# Strain along [111] under uniaxial stress as a control on the volume per atom of AlIr (CsCl type)

We want the volume per atom of AlIr (CsCl type) at 13.481 Å³, within 0.010 Å³. Calculations with MACE-MPA-0 in MACE 0.3.16 tell us which strain along [111] under uniaxial stress achieves this. The answer has to come from a fixed set of settings, because runs are possible only at -3, -2, -1 and 0 %.

We begin at -3 %, which gives 13.458 Å³. The last value is too low, and stretching a crystal usually gives it more volume. So we step to -1 %, where the calculation returns 13.573 Å³. The runs at -3 % and -1 % lie on either side of the target. We therefore calculate at -2 % and find 13.515 Å³. The target, 13.481 Å³, lies between the results for -3 % and -2 %, but neither is within the tolerance. The closest is -3 %, with 13.458 Å³. A straight line between the two results reaches the target at about -2.6 %.